# Solving for the pressure at which MgPbS2 (P3m1) reaches a target minimum direct gap

We seek the pressure at which MgPbS2 (P3m1) has a minimum direct gap of 1.3 eV, within 0.1 eV. The calculations use r2SCAN in GPAW 26.7.0. The search is limited to the settings 0, 2, 4 and 8 GPa.

We start at 4 GPa. The result is 1.5 eV. Too high. A single run cannot show the direction. The next run is at 2 GPa. It yields 1.7 eV.

This moved away from the target. We turn around and try 8 GPa. The value is 1.2 eV. That lies within the tolerance. The search took three runs.